Which share of Si replaced by Ga gives Si2N2O (Cmc2_1) the wanted lattice parameter c

The question was at which share of Si replaced by Ga the lattice parameter c of Si2N2O (Cmc2_1) reached 5.056 Å, within 0.008 Å. We answered it with PET-OMat-S calculations in UPET. The available settings were 0, 8.33, 12.5 and 25 %. No others could be used.

The first run was at 8.33 %. It gave 4.930 Å.

The result fell short. We needed a second point, so we ran at 0 %. The value was 4.891 Å.

The result moved away from the target. A run at 12.5 %, on the other side, gave 4.952 Å.

The direction was right and the step too short. So we tried 25 %, further on. The value was 5.056 Å.

This was within the tolerance. The search stopped.

Here is the full record of runs, from first to last.

| share replaced (%) | c (Å) |
|---|---|
| 8.33 | 4.930 |
| 0 | 4.891 |
| 12.5 | 4.952 |
| 25 | 5.056 |